### Finding the biaxial strain in the (010) plane for a set mean nearest-neighbour distance in Y2O3 (P2_1/m)

The task is to find the biaxial strain in the (010) plane that brings the mean nearest-neighbour distance of Y2O3 (P2_1/m) to 2.246 Å, within 0.001 Å. Each run uses PBEsol in Quantum ESPRESSO. Only the settings -0.75, 0, +0.75 and +1.5 % are available for this search.

The search begins at 0 %, which yields 2.241 Å.

So far the result is too low, and stretching a crystal usually moves its atoms apart. The next run therefore uses +0.75 % and yields 2.247 Å.

The value falls within the tolerance of the target, which ends the search.

An interpolation between the runs puts the exact value of 2.246 Å near +0.625 %.